# Adjusting the strain along [010] under uniaxial stress to set the volume per atom of NbW3SeS7 (Pm)

We determine, through calculations with PBE+D3(BJ) in VASP 6.6.1, the strain along [010] under uniaxial stress at which the volume per atom of NbW3SeS7 (Pm) equals 17.81 Å³ within 0.02 Å³. Because the runs could be performed only at -1.5, -0.75, 0, +0.75 and +1.5 %, the search for the wanted value is restricted to these settings.

The search opens with a run at 0 %, which gives 17.91 Å³.

The value so far was too high. Because stretching a crystal usually gives it more volume, the next run used -0.75 %, which gave 17.82 Å³.

This lies within the tolerance, so the search ends here.